We look for the pressure that gives MgCd2S3 (P6_3mc) a volume per atom of 23.311 Å³, within 0.100 Å³, using PBE calculations in VASP 6.6.1. The settings that can be run are 0, 1.5, 3, 4.5 and 6 GPa, and nothing in between.

We start at 0 GPa and obtain 25.074 Å³.

So far the result is too high, and it is known that pressure lowers the volume per atom. The search therefore continues with 3 GPa and obtains 23.861 Å³.

Drawing a straight line through the last two results gives an estimate of about 4.4 GPa. We run at 4.5 GPa, the nearest available setting, and get 23.355 Å³.

The target of 23.311 Å³ is now met within the tolerance, and the search is complete.